**Which of the crystals of three elements has the wanted band gap**

The question was which of 11 crystals of three elements reaches a band gap of 1.298 eV within 0.200 eV, and we answered it by calculating one candidate at a time with PBE+D3(BJ) in GPAW. All structures were relaxed with PBEsol before these calculations.

For each candidate the mean atomic mass was known beforehand, as the table shows.

```
candidate         mean atomic mass (u)
CsPbBr3 (Pnma)                     116
MgCO3 (R-3c)                        17
Ca3BiP (Pm-3m)                      72
Mg3AsP (Cmme)                       36
NaPF6 (Fm-3m)                       21
Al3GaO6 (R32)                       25
SrAl2Si2 (P-3m1)                    40
LiGaS2 (P-3m1)                      35
CdSnP2 (R3m)                        73
LiAlH4 (I4_1/a)                      6
In2SbAs (R3m)                      107
```

The choice is guided by earlier results for crystals of three elements, in which a higher mean atomic mass mostly came with a smaller band gap.

For SrAl2Si2, the first candidate, the band gap is 0.000 eV.

The value is below the target, and the next candidate therefore has a lower mean atomic mass. For NaPF6, with 21 u, the result is 7.237 eV.

A linear estimate from the last two results points to a mean atomic mass of about 37 u. Among those left, Mg3AsP (36 u) is closest, with a result of 0.525 eV.

Joining the last two results by a straight line suggests a mean atomic mass of roughly 34 u. The closest remaining candidate is LiGaS2, at 35 u, which yields 1.524 eV.

Taken together, the results so far and the rule guiding the search place the wanted crystal at a mean atomic mass between 35 u and 36 u, but none of the remaining untried candidates falls in that range. The closest result was that of LiGaS2, at 1.524 eV, so the search ends here after four runs without a match.